GeSb2Te2S2 (single layer) and biaxial strain in its plane: a step-by-step search for a wanted minimum direct gap

This search asks which biaxial strain in its plane gives GeSb2Te2S2 (single layer) a minimum direct gap of 0.981 eV, with a tolerance of 0.007 eV. The answer comes from a series of calculations with rVV10 in the unnamed plane-wave code. Only -1.6, -0.8, 0, +0.8 and +1.6 % are available as settings for the runs, and any answer must be chosen from among them.

We begin with a first run at +0.8 %, which gives 0.884 eV.

That lies below the target, and one run alone cannot tell us the direction. A second run at -0.8 % gives 0.968 eV.

The value moved toward the target without reaching it, so we take a further step to -1.6 %. The result is 0.985 eV.

That result is close enough to the target, 0.981 eV, and the search ends after three runs.